At which biaxial strain in the (111) plane does the mean nearest-neighbour distance of HgSe (zinc blende) reach 2.676 Å, within 0.002 Å? This is determined by calculations with PBEsol in GPAW. No settings other than -2.4, -1.2, 0, +1.2 and +2.4 % were considered in the calculations.

First, a run at 0 % is performed, giving 2.662 Å. The next run used +1.2 %, which gave 2.670 Å. This setting was chosen on the side indicated by physics, since stretching a crystal usually moves its atoms apart and the preceding value was too low. The last two runs, joined by a straight line, place the target at about +2.1 %. At +2.4 %, the nearest setting available, 2.675 Å is obtained. This value lies within the tolerance, so the search was concluded after three runs.

For reference, all runs are collected below in the order in which they were performed.

```
strain (%)  mean nearest-neighbour distance (Å)
0                                         2.662
1.2                                       2.670
2.4                                       2.675
```